I want to find the pressure at which La2SO2 (P-3m1) has an elastic constant C12 of 98 GPa, within 4 GPa. For this, I run PBEsol calculations in VASP 6.6.1. The protocol allows runs at 0, 4, 8 and 16 GPa and at no other settings.

I begin with a run at 0 GPa and obtain 82 GPa. Because the starting setting was already at the edge of the range and its result was too low, the search can only move in one direction. I take 8 GPa and obtain 119 GPa.

The linear estimate from the last two runs is about 3.5 GPa. The closest setting is 4 GPa. It gives 101 GPa. With this the target is met, and I close the search after three runs.

All runs described so far are summarized below in the order in which I carried them out.

```
pressure (GPa)  C12 (GPa)
0                      82
8                     119
4                     101
```